Thickness of a film with (001) faces and the work function of Fe (bcc)

For Fe (bcc), the thickness of a film with (001) faces is sought that gives a work function of 3.940 eV to within 0.006 eV. Each setting is evaluated with PBEsol in VASP 6.6.1. Structural relaxation preceded the calculations and was carried out with PBE. Because the runs were restricted to 4.2, 7.1, 9.9 and 12.7 Å, intermediate settings are not considered here.

A first calculation is made at 9.9 Å and gives 3.961 eV. Too high a value after one run leaves the direction open, so 4.2 Å is tried next and gives 3.845 eV. Since the results at 4.2 Å and 9.9 Å bracket the target, 7.1 Å, which lies between them, is tried next and yields 3.936 eV. That value is acceptable, and the search is complete.

The runs described above are listed below in the order in which they were carried out.

| thickness (Å) | work function (eV) |
|---|---|
| 9.9 | 3.961 |
| 4.2 | 3.845 |
| 7.1 | 3.936 |